## A search among films with (010) faces that contain oxygen for a chosen ionisation energy

Calculations in the unnamed code with r2SCAN+rVV10 give the ionisation energy of one candidate at a time. The search covers 11 films with (010) faces that contain oxygen. The target is 6.08 eV, within 0.10 eV. From earlier calculations, we already have the band gap for each candidate:

\begin{tabular}{lrrr}
\hline
candidate & crystal structure & film & band gap (eV) \\
\hline
Ca2PbO4(010) & Pbam & 19.8 Å & 1.988 \\
HfO2(010) & Pnma & 9.9 Å & 4.258 \\
NbVO5(010) & Cm & 3.7 Å & 2.613 \\
MgVO3(010) & Cmcm & 10.1 Å & 1.584 \\
Mg2ZnO3(010) & Immm & 8.6 Å & 3.097 \\
NbAlO4(010) & Pbcn & 5.6 Å & 4.345 \\
Sr2FeO3(010) & Immm & 7.6 Å & 0.447 \\
ScIn2Cu3O6(010) & C2/m & 14.8 Å & 0.814 \\
LaTaO4(010) & P2/c & 17.0 Å & 4.378 \\
Na2GaCoO4(010) & C2/m & 5.9 Å & 0.824 \\
ZrTi3O8(010) & Cmmm & 10.0 Å & 1.895 \\
\hline
\end{tabular}

A rule from earlier results applies to films with (010) faces that contain oxygen. Those with a larger band gap mostly have a higher ionisation energy. So the band gap guides the choice. We start with ZrTi3O8(010). The result is 7.37 eV. Too high. We move to a smaller band gap and pick Na2GaCoO4(010) (0.824 eV). The result is 4.09 eV. A straight line through the last two results puts the target at a band gap of about 1.474 eV. Of those left, MgVO3(010) comes nearest, at 1.584 eV. It gives 5.20 eV. The search ends here without a match. From the results so far and the rule behind the search, the wanted crystal should have a band gap between 1.584 eV and 1.895 eV. None of the untried candidates falls in that range. The closest result came from MgVO3(010), at 5.20 eV.